We sought which of 13 crystals of space group I-42d has a band gap of 1.291 eV, within 0.100 eV, calculating the band gap one candidate at a time with PBEsol in VASP.

From earlier calculations, the volume per atom is available for all candidates. These values are listed below.

```
candidate  volume per atom (Å³)
HgCdTe2                    34.4
GaInN2                     13.3
GaInP2                     22.6
B2PN                        8.5
YCuTe2                     32.0
Mg2SnO4                    13.2
ZnSiP2                     18.7
NaSbN2                     15.5
LiAlS2                     19.6
GePbAs2                    25.3
TlAgSe2                    28.4
CuBSe2                     16.6
Si2GeN4                    10.1
```

Among crystals of space group I-42d, a larger volume per atom has mostly gone with a smaller band gap in earlier results, and the choice of candidates is guided by this.

1. The search starts with GePbAs2, which yields a band gap of 0.000 eV.
2. The value lies below the target, and the next candidate, CuBSe2, has a smaller volume per atom of 16.6 Å³. It yields 1.356 eV.

With this result, the search has found the crystal it was looking for, after two runs.